At which biaxial strain in the (0001) plane does the minimum direct gap of GeSnO4 (P-3m1) reach 1.059 eV, within 0.040 eV? We answer this with LDA calculations in CP2K. Geometries come from an earlier relaxation with rVV10. The accessible settings are restricted to -2, -1, 0, +1 and +2 %.

The run at 0 % returns 1.249 eV. The result lies above the target. To find the direction, we calculate at -2 % and obtain 1.696 eV. From a straight line through the last two points, the target lies near +0.9 %. The run at +1 %, closest to it, yields 1.032 eV. This is within tolerance, and the search ends.